Using r2SCAN+D3(BJ)+SOC in the unnamed code, we searched for the strain along [111] under uniaxial stress that brings the transverse strain of MgTe (rock salt) to -0.190 %, with a tolerance of 0.050 %. The set of settings we were able to run comprises -2, -1, +1 and +2 % and nothing else.

Our starting point was +2 %, where the calculation gave -0.430 %.

Since a crystal that is stretched in one direction usually shrinks across it, and the value found so far was too low, the search shifted to +1 %, where the result was -0.220 %.

The result matches the target of -0.190 % within the tolerance, and with two runs made the search was finished.